This search looked for a crystal among 9 crystals of space group Amm2 whose effective hole mass was 0.74 mₑ to within 0.03 mₑ. Each candidate was calculated separately with r2SCAN in VASP. Earlier calculations had already given minimum direct gap for every candidate. These values are listed below.

| candidate | minimum direct gap (eV) |
|---|---|
| KYTi2O6 | 3.119 |
| ZrSiGe2O6 | 3.462 |
| Al2Ga2SbP3 | 0.518 |
| Si3SnC4 | 1.631 |
| AlGa2InP4 | 1.734 |
| ZnCd3Te2Se2 | 0.901 |
| HfTiGe2O6 | 2.733 |
| HfTiAl4O10 | 3.740 |
| Al5GaN6 | 3.425 |

Earlier results for crystals of space group Amm2 showed that those with a larger minimum direct gap mostly had a larger effective hole mass. This guided the choice of candidates. The first calculation, for Al2Ga2SbP3, gave 0.22 mₑ. The result was below the target, so the next candidate had a larger minimum direct gap. This was AlGa2InP4 (1.734 eV), which gave 0.27 mₑ. Since the last result fell short of the target, KYTi2O6 was tried next, as its minimum direct gap of 3.119 eV was larger. It gave 1.31 mₑ. A straight line through the last two results put the target at a minimum direct gap of about 2.360 eV. Of the remaining candidates, HfTiGe2O6 came nearest, with 2.733 eV, and it gave 0.75 mₑ. This crystal met the tolerance, and the search ended with it. In total, four runs were made.